Finding the thickness of a film with (11-20) faces that gives ZrTaCN (R3m) a target work function

For ZrTaCN (R3m) we ask which thickness of a film with (11-20) faces gives a work function of 3.49 eV within 0.02 eV. The answer comes from a series of PBE calculations carried out in VASP 6.6.1. Our choice is restricted to 4.8, 6.4, 8 and 9.6 Å, because these are the only settings at which a run can be done.

We begin with 4.8 Å, which gives 3.65 eV.

The first run used a setting at one end of the range, and its value came out too high. That leaves only settings on one side, so the next run uses 6.4 Å, which gives 3.48 eV.

With this, we are within the tolerance of the target, and no further runs are needed.